**Search of crystals that contain tin for a specified value of bulk modulus**

The aim is to identify which of 12 crystals that contain tin has a bulk modulus of 91 GPa, within 4 GPa. The bulk modulus is calculated for one candidate at a time, using MACE-MPA-0 in MACE.

Earlier calculations provide the formation energy for every candidate, as summarised in the following table.

| candidate | formation energy (eV/atom) |
|---|---|
| Co2NiSn2S2 (C2/m) | -0.357 |
| Si3Sn5 (P3m1) | 0.153 |
| Ga2Ni3Sn2 (Cm) | -0.253 |
| ZrHfSnPb3O9 (P3m1) | -2.293 |
| Ba3Zr2SnO9 (P4/mmm) | -3.031 |
| ScAuSn (half-Heusler) | -0.755 |
| SnSbPS6 (R3) | -0.081 |
| ZrHfSn2O8 (P-4m2) | -2.646 |
| Hf4Cd3SnO12 (Im-3) | -2.676 |
| Ba2Sn3O8 (C2/m) | -2.227 |
| Cr3Fe3Sn2 (P-6m2) | 0.201 |
| Ba3Ti2SnO9 (Cm) | -2.921 |

Among crystals that contain tin, a higher formation energy has mostly been found together with a lower bulk modulus in earlier results, and the search is directed accordingly.

Starting with ZrHfSnPb3O9, the result obtained is 124 GPa. This is too high, so a crystal with a higher formation energy is chosen next: Co2NiSn2S2, with a formation energy of -0.357 eV/atom. It gives 98 GPa. From the last two results, a linear estimate indicates a formation energy of approximately 0.164 eV/atom. The next candidate is therefore Si3Sn5 (0.153 eV/atom), with the result 53 GPa. Fitting a straight line to the last two points gives a formation energy of roughly -0.278 eV/atom for the target. Among the candidates left, Ga2Ni3Sn2, with -0.253 eV/atom, is closest. Its result is 95 GPa. This crystal is therefore the one sought, and the search ends after four runs.